Search among crystals that contain aluminium for a crystal with a given minimum direct gap

Among 12 crystals that contain aluminium, a crystal with a minimum direct gap of 5.054 eV, within 0.100 eV, was sought. Candidates were calculated one after another using LDA in SIESTA. Before these calculations, the structures had been relaxed with PBEsol.

For each candidate, the mean atomic mass was known beforehand:

| candidate | structure | mean atomic mass (u) |
|---|---|---|
| Al2Ga2GeO8 | C2/m | 30.3 |
| Li2AlGaO4 | C2/m | 21.8 |
| Al5InN6 | P3m1 | 27.8 |
| GaAlN2 | Cm | 31.2 |
| Al5GaP6 | Pm | 32.5 |
| Al4GaSb5 | R3m | 78.6 |
| ScAl2N3 | I-4m2 | 23.5 |
| SrHfAl2O6 | P4/mmm | 41.6 |
| Al5GaSb6 | Pm | 77.9 |
| Al2GaInN4 | Cm | 36.8 |
| AlGaIn2O6 | P-6m2 | 42.2 |
| Al2Ga2SiO8 | C2/m | 26.9 |

For crystals that contain aluminium, earlier results indicated that minimum direct gap mostly fell as mean atomic mass rose, with a higher mean atomic mass giving a smaller minimum direct gap. Candidates were chosen accordingly. The first calculation, for Al5GaSb6, gave 0.822 eV. Since the last result fell short of the target, Li2AlGaO4 was tried next, as its mean atomic mass of 21.8 u was lower. It gave 5.003 eV. The tolerance was met with this crystal, and the search ended.